One of 14 crystals of space group P4/mmm is to be found whose Debye temperature is 434 K, to within 20 K. PBEsol calculations in the unnamed plane-wave code treat one candidate at a time.

Known mean nearest-neighbour distances of the candidates, from earlier calculations:

| candidate | mean nearest-neighbour distance (Å) |
|---|---|
| NbW3 | 2.753 |
| SrCaTi2O6 | 2.086 |
| AlRu2Mo3 | 2.694 |
| AlRu2Mo | 2.622 |
| Ce3ZrO8 | 2.289 |
| HgPbSeS | 2.832 |
| CoRu | 2.547 |
| Cs2AuPCl6 | 2.654 |
| Mn2ZnNi | 2.517 |
| NbWMo2 | 2.742 |
| Nb2RuMo | 2.738 |
| Hf2SnPbO6 | 2.225 |
| Zr2TiTaN4 | 2.216 |
| HfTaC2 | 2.254 |

Earlier results for crystals of space group P4/mmm show that those with a larger mean nearest-neighbour distance mostly have a lower Debye temperature. This guides the choice. First candidate: AlRu2Mo3, with 471 K. The result is above the target. A larger mean nearest-neighbour distance is needed, so NbW3 (2.753 Å) comes next and gives 366 K. By a straight line through the last two points, the target lies near a mean nearest-neighbour distance of 2.715 Å. Nb2RuMo, with 2.738 Å, comes closest and gives 415 K. This crystal meets the target 434 K, and the search ends.